## Adjusting pressure to reach a target band gap in H5C9SClO (P-1)

For H5C9SClO (P-1), we look for the pressure that gives a band gap of 1.38 eV within 0.01 eV. The band gap is calculated with r2SCAN+D3(BJ), using the unnamed code. The available settings are 0, 0.5, 1 and 2 GPa. Values between them cannot be run.

The first run, at 0 GPa, gives 1.42 eV. The result of the first run, made at the edge of the range of settings, was above the target. This leaves settings on one side only. Of these, 0.5 GPa is run next, with the result 1.39 eV. The value is close enough to the target of 1.38 eV, so no further run is needed.